This search looked for a crystal among 10 crystals of space group R3m that contain phosphorus whose band gap came to 2.68 eV within 0.09 eV, calculating each candidate in turn with PBEsol0 in VASP. The crystal structures had been relaxed beforehand with PBEsol.

Each candidate was listed with its mean atomic mass, which was known beforehand.

| candidate | mean atomic mass (u) |
|---|---|
| In5Sb3AsP | 104.53 |
| GaInAsP | 72.61 |
| Ga2AsP | 61.34 |
| GaTlAsP | 95.00 |
| Ga5Sb3AsP | 81.98 |
| GaAlP2 | 39.66 |
| Al2AsP | 39.96 |
| ScGaAsP | 55.14 |
| Al2GaInP4 | 45.30 |
| AlInP2 | 50.94 |

Among crystals of space group R3m that contain phosphorus, a higher mean atomic mass had mostly gone with a smaller band gap in earlier results, and the candidates were chosen accordingly.

The first candidate, Al2GaInP4, gave a band gap of 2.54 eV. The result fell short of the target, and Al2AsP, whose mean atomic mass was 39.96 u, was chosen for its lower mean atomic mass. It gave 2.69 eV. With this result, the crystal that had been sought was found after two runs.